The goal is to find the pressure at which the band gap of Cu2WSe2S2 (Fmm2) comes to 1.21 eV, give or take 0.03 eV. The tool for this is PBE, run in PySCF 2.15.1. These calculations start from structures relaxed with PBE+D3(BJ). The calculations could be run only at 0, 2, 4 and 6 GPa.

We start at 2 GPa. The result is 0.97 eV. So far the value is too low. To learn which way to move, we also run at 6 GPa. That gives 0.50 eV. Following a straight line through the last two points leads to about 0.0 GPa. The nearest setting on offer is 0 GPa, and it yields 1.20 eV. That is within the tolerance, so the search ends here.